# Screening of crystals of space group P6_3/mmc for a target Debye temperature

Calculations with PBEsol in VASP 6.6.1 are used to find, among 16 crystals of space group P6_3/mmc, a crystal whose Debye temperature equals 343.2 K to within 10.0 K. Only one candidate is calculated at a time. The table below summarizes the mean atomic mass of each candidate, which does not need to be calculated.

<table>
<tr><th>candidate</th><th>mean atomic mass (u)</th></tr>
<tr><td>BaAuBi</td><td>181</td></tr>
<tr><td>Rb3Sb</td><td>95</td></tr>
<tr><td>GaAuO2</td><td>75</td></tr>
<tr><td>NbNi3</td><td>67</td></tr>
<tr><td>KLiTe</td><td>58</td></tr>
<tr><td>CaCd2</td><td>88</td></tr>
<tr><td>MoB2</td><td>39</td></tr>
<tr><td>SrO</td><td>52</td></tr>
<tr><td>SrLiP</td><td>42</td></tr>
<tr><td>Li2MgSn</td><td>39</td></tr>
<tr><td>CsZnBr3</td><td>88</td></tr>
<tr><td>NaBeBi</td><td>80</td></tr>
<tr><td>NaAuTe</td><td>116</td></tr>
<tr><td>Nb2RuC</td><td>75</td></tr>
<tr><td>SrCuN</td><td>55</td></tr>
<tr><td>Li2MgPb</td><td>61</td></tr>
</table>

Earlier results for crystals of space group P6_3/mmc show that those with a higher mean atomic mass mostly have a lower Debye temperature. This was used to guide the choice of candidates.

The search is started with CaCd2, which gives 253.5 K. This result is too low, so a crystal with a lower mean atomic mass is taken next: GaAuO2, with a mean atomic mass of 75 u. It gives 347.9 K. This is within the tolerance of the target, 343.2 K, and this crystal is therefore identified as the one sought. The search ended after two runs.